I went looking among 8 films with (100) faces for one with an electron affinity of 4.083 eV (tolerance 0.030 eV), running CP2K with rev-vdW-DF2 on one candidate after another. Before these calculations I had relaxed the crystal structures with r2SCAN.

The table below lists the band gap of each candidate, which I took from earlier calculations.

\begin{tabular}{lrrr}
\hline
candidate & crystal structure & film & band gap (eV) \\
\hline
Ag2HgSiTe4(100) & I-42m & 6.3 Å & 1.026 \\
Al4GaSb5(100) & Imm2 & 8.7 Å & 0.781 \\
AlInTl2Se4(100) & I-42m & 4.0 Å & 1.064 \\
Sn4PbTe4Se(100) & I4/mmm & 4.4 Å & 0.968 \\
BaMgSi(100) & P4/nmm & 4.6 Å & 0.254 \\
ZrSe2(100) & Pca2\_1 & 13.3 Å & 0.863 \\
In3As2P(100) & I-4m2 & 8.5 Å & 0.865 \\
SrAgSF(100) & P4/nmm & 6.1 Å & 0.499 \\
\hline
\end{tabular}

Among films with (100) faces, a larger band gap has mostly gone with a larger electron affinity in earlier results. I let that steer which candidate to try. The first candidate was ZrSe2(100). Its electron affinity is 3.546 eV. As the last result was too low, the search moved to a larger band gap and took AlInTl2Se4(100) (1.064 eV), giving 4.665 eV. From a linear estimate based on the last two results, the target should be near a band gap of 0.959 eV. The closest remaining candidate is Sn4PbTe4Se(100), at 0.968 eV, which gave 3.767 eV. The last two points, on a straight line, suggest a band gap of about 1.002 eV. Among those left, Ag2HgSiTe4(100) is nearest with 1.026 eV. It came out at 4.085 eV. So this one fits, and I did not need to look further.